Using PBEsol in VASP, we determine the pressure at which LaClO (P4/nmm) attains an isotopically pure lattice thermal conductivity at 300 K of 6.85 W/(m K), to within 0.20 W/(m K). We compute this quantity only at 0, 1.5, 3 and 4.5 GPa.

We start at 0 GPa and obtain 5.33 W/(m K).

The search starts at one end of the range, where the value turns out too low. The remaining settings all lie on one side, and the run with 3 GPa returns 7.54 W/(m K).

Drawing a straight line through the two latest results places the target at about 2.1 GPa. At the nearest setting, 1.5 GPa, we find 6.42 W/(m K).

The results for 1.5 GPa and 3 GPa enclose the target of 6.85 W/(m K), but the available settings do not allow a closer approach. The nearest result comes from 1.5 GPa and equals 6.42 W/(m K). Linear interpolation gives an estimate of about 2.1 GPa for the target.